Which of 15 crystals that contain gallium has a formation energy within 0.100 eV/atom of -2.389 eV/atom? Candidates are calculated one by one with SevenNet-0 in SevenNet 0.13.0. Each candidate's mean atomic mass is known beforehand and is given in the table below.

| candidate | structure | mean atomic mass (u) |
|---|---|---|
| GaInS2 | I222 | 62.2 |
| Ga2In2SbAsP2 | Pmm2 | 78.5 |
| AlGaIn2N4 | Aem2 | 47.8 |
| BaGa4Sn | P3m1 | 89.2 |
| MgGa2N2F2 | F-43m | 32.8 |
| Sc2GaInO6 | R32 | 37.0 |
| ScGa2InN4 | Pmmm | 44.4 |
| GaInN2 | P-4m2 | 53.1 |
| Sc2Ga2InN5 | Imm2 | 41.4 |
| Ga3InSb4 | Pm-3m | 101.4 |
| AlGaO3 | R3 | 28.9 |
| Ga2PbTe4 | I-4m2 | 122.4 |
| Ga3InN4 | Pm-3m | 47.5 |
| Ga3Ge2BiS8 | C222 | 58.6 |
| HfZn3AlGa2 | C2/m | 77.3 |

For crystals that contain gallium, earlier results link a higher mean atomic mass with a higher formation energy in most cases. Candidates are picked on that basis.

1. The search starts with Ga3InSb4, which gives 0.024 eV/atom.
2. To bring the value down, AlGaO3 is calculated next, with a lower mean atomic mass of 28.9 u. It yields -2.391 eV/atom.

The value falls inside the tolerance. This is the crystal the search was for.